For In3AsP2 (Cc), the aim is to locate the strain along [001] under uniaxial stress at which the volume per atom equals 26.57 Å³ within 0.01 Å³. The runs below were done with PET-OMat-S+D3(BJ) in UPET 0.3.1. For this question the available runs cover -1, -0.5, 0, +0.5 and +1 % only.

At 0 %, the starting point, the calculation yields 26.52 Å³. The value so far is too low, and since stretching a crystal usually gives it more volume, the next setting to try is +1 %, which gives 26.63 Å³. A straight line through the last two runs reaches the target at about +0.45 %. The nearest available setting is +0.5 %, which gives 26.57 Å³. With this the result falls inside the tolerance, so no further runs are needed.